# Finding the biaxial strain in the (0001) plane that gives MoP (WC type) a target Fermi velocity

For MoP (WC type), we search for the biaxial strain in the (0001) plane that gives a Fermi velocity of 6.28 ×10⁵ m/s within 0.03 ×10⁵ m/s, using PBE in VASP. The data set contains runs at -2.4, -1.6, -0.8 and 0 % only.

At 0 %, the first calculation yields 6.04 ×10⁵ m/s.

The search opens at the extreme setting, and the result falls short of the target. Settings on one side are all that is left, and the next run, at −0.8 %, yields 6.27 ×10⁵ m/s. With this result inside the tolerance, the search is complete.